The aim is to find the number of layers at which the band gap of SnSeS (P3m1) reaches 0.76 eV, within 0.02 eV. This is determined with optB88-vdW calculations in VASP. All structures used here had previously been relaxed with PBE+D3(BJ). Runs are available at 1, 2, 3 and 4 layers and at no intermediate or further settings.

The run at 3 layers is the first and gives 0.60 eV. The first value is under the target. To find which way to go, 1 layer is tried next, which gives 0.87 eV. With the target between the results at 1 layer and 3 layers, a run at 2 layers is made next and gives 0.76 eV. This meets the target within the tolerance. The search stops here, with three runs made in total.